Screening crystals of space group I4_1/amd for a desired volume per atom

Calculations with PBEsol in VASP are made for one candidate after another, to find which of 15 crystals of space group I4_1/amd has a volume per atom of 12.15 Å³ within 0.50 Å³. The following table lists the mean atomic mass of each candidate, which is already known.

<table>
<tr><th>candidate</th><th>mean atomic mass (u)</th></tr>
<tr><td>Ru2N</td><td>72.05</td></tr>
<tr><td>Ge2Sn</td><td>87.99</td></tr>
<tr><td>NbCu</td><td>78.23</td></tr>
<tr><td>NbSe2</td><td>83.62</td></tr>
<tr><td>GaAlN2</td><td>31.18</td></tr>
<tr><td>AgAu2Sn2</td><td>147.85</td></tr>
<tr><td>NaScO2</td><td>24.99</td></tr>
<tr><td>YPO4</td><td>30.65</td></tr>
<tr><td>NbBiO4</td><td>60.98</td></tr>
<tr><td>Cu2GeO4</td><td>37.67</td></tr>
<tr><td>W2N</td><td>127.23</td></tr>
<tr><td>TaVC2</td><td>63.98</td></tr>
<tr><td>ScAsO4</td><td>30.65</td></tr>
<tr><td>NaMo2O4</td><td>39.84</td></tr>
<tr><td>TiSiS4</td><td>34.03</td></tr>
</table>

Previous calculations on crystals of space group I4_1/amd show a tendency for the volume per atom to be larger when the mean atomic mass is higher, and this informs the selection.

First, GaAlN2 is calculated, giving 8.86 Å³. The result falls short of the target, so the search turns to a higher mean atomic mass. With TaVC2, whose mean atomic mass is 63.98 u, the value is 9.99 Å³. From a straight line through the last two points, a mean atomic mass of about 126.68 u is expected to meet the target. W2N comes closest at 127.23 u and gives 11.94 Å³. With the target at 12.15 Å³, this result is close enough, and the search concludes with this crystal.